**A search over crystals that contain phosphorus for a target density**

Take 11 crystals that contain phosphorus. We look for a density of 4.52 g/cm³, with a tolerance of 0.10 g/cm³. We calculate one crystal after another with r2SCAN+rVV10 in the unnamed plane-wave code.

The mean atomic mass is available for all candidates. Here are the values:

```
candidate   structure  mean atomic mass (u)
MnPS3            C2/m                 36.42
In2AsP           P3m1                 83.88
Ga2PN           P-4m2                 46.11
BP               Fmm2                 20.89
LiMg2P2        I4/mmm                 23.50
AgBiP2Se6         R-3                 85.26
Ga2AsP            R3m                 61.34
Al2AsP           P3m1                 39.96
Ga2AsP           P3m1                 61.34
AlGa4In3P8         Pm                 56.13
ScPbPCl2        P-6m2                 70.81
```

For crystals that contain phosphorus, a higher mean atomic mass mostly goes with a higher density. That is what earlier results show. So it guides which candidate we pick.

Take ScPbPCl2 first. It gives 3.37 g/cm³. That is too low. So we want a crystal whose mean atomic mass is higher. We take AgBiP2Se6, with a mean atomic mass of 85.26 u. It gives 5.52 g/cm³. Fit a line through the two latest results. It suggests a mean atomic mass of roughly 78.54 u. Among the rest, In2AsP is closest with 83.88 u. That gives 5.20 g/cm³. Let me write down the range: 70.81 u to 83.88 u. That is where the mean atomic mass of the crystal we want should fall, given the rule and the results so far. Next to it go the untried candidates. None of them fits inside the range. The search closes after three runs, with In2AsP nearest at 5.20 g/cm³.